Here, 9 crystals that contain cadmium are candidates. One of them should have a maximum zone-centre phonon frequency without LO shift of 562.79 cm⁻¹, within 20.00 cm⁻¹. The candidates are calculated one by one with PBEsol, using the unnamed plane-wave code.

For each candidate, mean nearest-neighbour distance has already been calculated. The results are given in the table.

```
candidate          mean nearest-neighbour distance (Å)
ZnCdTe2 (P-4m2)                                   2.68
Zn2CdO3 (P3m1)                                    1.99
In2CdO4 (spinel)                                  2.19
ZnCd5S6 (P3m1)                                    2.47
LaCd (CsCl type)                                  3.35
VCdO3 (P4mm)                                      1.90
Cd4As2S (P3m1)                                    2.51
CdAgN (P-6m2)                                     2.12
Mg2Cd3Te3Se2 (Cm)                                 2.67
```

Earlier results for crystals that contain cadmium show that those with a larger mean nearest-neighbour distance mostly have a lower maximum zone-centre phonon frequency without LO shift. This is used to guide the choice. For ZnCdTe2, taken first, a maximum zone-centre phonon frequency without LO shift of 171.42 cm⁻¹ is found. The result is too low. A smaller mean nearest-neighbour distance is therefore sought. VCdO3 is chosen (1.90 Å), and it gives 745.59 cm⁻¹. The last two results are joined by a straight line. It meets the target near a mean nearest-neighbour distance of 2.15 Å. So CdAgN is taken, at 2.12 Å, and gives 607.08 cm⁻¹. The target is placed at a mean nearest-neighbour distance of about 2.19 Å by a straight line. The nearest candidate left is In2CdO4, with 2.19 Å. It gives 581.31 cm⁻¹. This crystal is accordingly the one looked for, and no further crystals are examined.